The question considered here is which share of W replaced by Mn brings the density of W (bcc) to 11.975 g/cm³, to within 0.400 g/cm³. It is answered by calculations in VASP 6.6.1 with PBEsol. Runs were possible at 0, 25, 50 and 75 % only, and the discussion below is confined to these settings.

As a starting point, the calculation at 0 % gives 19.420 g/cm³. An extreme setting was chosen for the first run, and the result exceeds the target. Consequently the search is confined to one side of the range. The next run, at 25 %, returns 17.332 g/cm³. From the last two runs, a linear estimate gives about 89 %. Of the available settings, 75 % lies closest, and it yields 12.006 g/cm³. The result agrees with the target of 11.975 g/cm³ to within the tolerance, so no further runs are required.

The entries below correspond to the runs just described and are given in the order of execution.

```
share replaced (%)  density (g/cm³)
0                            19.420
25                           17.332
75                           12.006
```